Among 12 crystals that contain oxygen, one with a band gap within 0.20 eV of 1.19 eV is sought. Calculations with LDA in the unnamed code are run for one candidate at a time. Known values of mean atomic mass for all candidates are listed here.

| candidate | mean atomic mass (u) |
|---|---|
| AgNO3 (R3m) | 33.97 |
| NiO2 (P-3m1) | 30.23 |
| SiO2 (P6_522) | 20.03 |
| ScOF (P4/nmm) | 26.65 |
| LiNbO3 (P2_1/c) | 29.57 |
| Al2O3 (P-3m1) | 20.39 |
| SrTaNO2 (Pmc2_1) | 62.91 |
| ZnSnO3 (R3c) | 46.42 |
| MgO (R-3m) | 20.15 |
| AlPO4 (P2_1) | 20.33 |
| V2O5 (C2/m) | 25.98 |
| SiO2 (P4_12_12) | 20.03 |

Within crystals that contain oxygen, earlier results point to a smaller band gap for those with a higher mean atomic mass, in most cases. This serves as a guide in the search.

The search begins with Al2O3, which gives 2.50 eV. Too high. The search turns to LiNbO3, whose mean atomic mass of 29.57 u is higher, and finds 3.41 eV. Contrary to the rule of thumb, LiNbO3 took the value further from the target. Clearly mean atomic mass does not decide everything, and the search continues. Since the value is above the target, a candidate with a higher mean atomic mass is chosen: ZnSnO3, at 46.42 u. Its result is 1.45 eV. That is too high, so a crystal with a higher mean atomic mass comes next: SrTaNO2, with 62.91 u. It gives 1.00 eV. With this result, the search has found its crystal.